The task is to find the pressure at which the lattice parameter a of SrTi2PbO6 (I-42m) reaches 5.44 Å, within 0.01 Å. We answer this with PBEsol calculations in VASP. Calculations are limited to this set: 0, 4, 8, 12 and 16 GPa.

Our starting point is 0 GPa, with a result of 5.52 Å.

The result so far is too high. Since pressure usually shortens the lattice parameters, the next run uses 4 GPa, which gives 5.48 Å.

Drawing a straight line through the last two results, the target lies near 8.0 GPa. The nearest available setting, 8 GPa, gives 5.44 Å.

That is close enough to 5.44 Å, and the search ends after three runs.